## Finding the volume per atom that gives Cu (Pm-3m) a set pressure

For Cu (Pm-3m), we search for the volume per atom that brings the pressure to 21 GPa. A result within 1 GPa counts as a match. The method is r2SCAN, and the program is the unnamed code. Only the following settings are possible for the runs: 11.701, 11.985, 12.233 and 12.765 Å³.

The first result, at 12.233 Å³, is 12 GPa. The result was too low, so the setting had to change. From physics, a smaller volume means a higher pressure. This points to 11.985 Å³, which gave 16 GPa. A linear estimate from the last two runs gives about 11.67 Å³. The closest setting we have is 11.701 Å³. The run there gives 21 GPa. So the target of 21 GPa is met within the tolerance. It took three runs.